### How the strain along [010] under uniaxial stress was adjusted to set the band gap of Si2GeN4 (Cc)

For Si2GeN4 (Cc), we looked for the strain along [010] under uniaxial stress at which the band gap was 3.29 eV, give or take 0.01 eV. We ran LDA in CP2K 2026.2 at one setting after another. We did not relax the structures in this step. They had already been relaxed with PBE. We restricted ourselves to -0.5, 0, +0.5 and +1 %, because no calculations could be carried out at any other setting.

As a starting point we chose 0 %. The result was 3.31 eV. The result was too high. With only one point we could not know which way to go, so a second run at −0.5 % followed. It gave 3.35 eV. The last step went the wrong way, so we moved to the other side, to +0.5 %. It gave 3.26 eV. Neither 0 % nor +0.5 % gave a result within the tolerance, although the target of 3.29 eV fell between them, and no setting lay between these two. The best we could do was 0 %, at 3.31 eV. Drawing a straight line between the two results, we estimated that the target would be reached at about +0.20 %.